Finding the biaxial strain in the (001) plane that gives Ba2LaCu3O7 (Pmmm) a chosen in-plane stress

The question is at which biaxial strain in the (001) plane the in-plane stress of Ba2LaCu3O7 (Pmmm) reaches -3.524 GPa, within 0.700 GPa. Calculations with PET-OMat-S in UPET answer it. Values can be obtained at -3, -1.5, +1.5 and +3 %, but not in between.

The search starts at -3 %. This gives -8.276 GPa. The result so far is too low. Since more stretching needs more tensile stress, the next setting is +1.5 %. It gives 3.296 GPa. A straight line through the last two points crosses the target at about -1.2 %. The run at -1.5 %, the nearest setting, gives -3.847 GPa. This lies close enough to the target of -3.524 GPa. The search stops after three runs.